Tuning the density of TiSiO4 (Pmmm) by biaxial strain in the (001) plane

The aim is to find the biaxial strain in the (001) plane that brings the density of TiSiO4 (Pmmm) to 4.221 g/cm³ within 0.010 g/cm³, using PBEsol calculations performed in VASP. The available runs are restricted to the settings -3, -2, -1 and 0 %.

The initial run is made at −3 % and gives 4.435 g/cm³.

The last value was too high. Because stretching a crystal usually lowers its density, the search continued at −2 %, where the value is 4.362 g/cm³.

From the last two runs, a linear estimate puts the target at approximately −0.1 %. The next run is therefore at 0 %, the nearest setting available, and gives 4.220 g/cm³.

The result agrees with the target of 4.221 g/cm³ within the tolerance, so no further run is needed.

A record of all runs, in the sequence performed, is given in the table below.

\begin{tabular}{lr}
\hline
strain (\%) & density (g/cm³) \\
\hline
-3 & 4.435 \\
-2 & 4.362 \\
0 & 4.220 \\
\hline
\end{tabular}